Among 10 films with (101) faces, one is sought whose work function is 3.649 eV within 0.030 eV. Calculations with PBEsol in GPAW 26.7.0 are run on one candidate after another. Earlier calculations give the mean nearest-neighbour distance for each candidate:

```
candidate       crystal structure                    film  mean nearest-neighbour distance (Å)
SrNi2As2(101)              I4/mmm                   7.6 Å                                2.432
Zr2Ni(101)                 I4/mcm                   6.0 Å                                2.585
SrNi2GeAs(101)                  –  8 Å, Ge at the surface                                2.423
Fe2B(101)                  I4/mcm                   4.8 Å                                2.049
BaFe2As2(101)              I4/mmm                   3.7 Å                                2.518
LaRu2P2(101)               I4/mmm                   7.5 Å                                2.459
SrNi2Ge2(101)              I4/mmm                   7.7 Å                                2.420
W2B(101)                   I4/mcm                   5.4 Å                                2.287
BaRh2As2(101)              I4/mmm                   3.8 Å                                2.551
Hf4NiP(101)                P4/mcc                   6.0 Å                                2.605
```

The choice is guided by earlier results for films with (101) faces. There, crystals with a larger mean nearest-neighbour distance mostly had a smaller work function.

First up is W2B(101), with a work function of 4.372 eV. The last result sits above the target. Next comes Hf4NiP(101), with its larger mean nearest-neighbour distance of 2.605 Å, and it gives 3.669 eV. That fits the target of 3.649 eV. The crystal is found after two runs.